Search among crystals of three elements for a specified elastic constant C11

Among 13 crystals of three elements, a crystal with an elastic constant C11 of 117 GPa ± 20 GPa is sought. Candidates are calculated one after another using UPET 0.3.1 at the PET-OMAD-S level. The volume per atom of each candidate is known from earlier calculations and is listed below.

```
candidate          volume per atom (Å³)
LaSb2As3 (P-6m2)                  25.85
BaLiAs (P6_3/mmc)                 26.46
TiMoN2 (P-3m1)                     9.61
Al4As3P (R3m)                     22.25
MoGeO4 (I-4m2)                    11.76
Ta2VN3 (P-6m2)                     9.96
ZrCo2Si2 (I4/mmm)                 13.14
ZrTa4C5 (R-3m)                    11.24
Ge3SeS2 (P-3m1)                   19.82
HfTaC2 (R-3m)                     11.50
YRh3C (Pm-3m)                     13.98
NaAgCl2 (P3m1)                    21.08
K3W4O12 (Im-3m)                   12.42
```

For crystals of three elements, earlier results indicate that the elastic constant C11 is mostly lower where the volume per atom is larger. The candidates are chosen on this basis. The search begins with BaLiAs, giving 74 GPa. As the last result is too low, LaSb2As3, with a smaller volume per atom (25.85 Å³), was calculated next and gave 79 GPa. To bring the value up, the next pick had a smaller volume per atom. It was Al4As3P, whose volume per atom was 22.25 Å³, and the result was 129 GPa. The result lies within the tolerance, and the crystal is taken as the one that was looked for.